This section finds the strain along [010] under uniaxial stress giving FeNi (C2/m) a mean nearest-neighbour distance of 2.4709 Å, within 0.0040 Å, using PBE calculations in the unnamed plane-wave code. No runs are provided outside the set -3, -1.5, 0, +1.5 and +3 %.

Starting value: 2.5053 Å at +1.5 %. The current value is too high. Since stretching a crystal usually moves its atoms apart, the next setting is 0 %, which gives 2.5023 Å.

Right direction, insufficient step. Next run at −1.5 %: 2.4711 Å. That lies within the tolerance, so no further runs are made.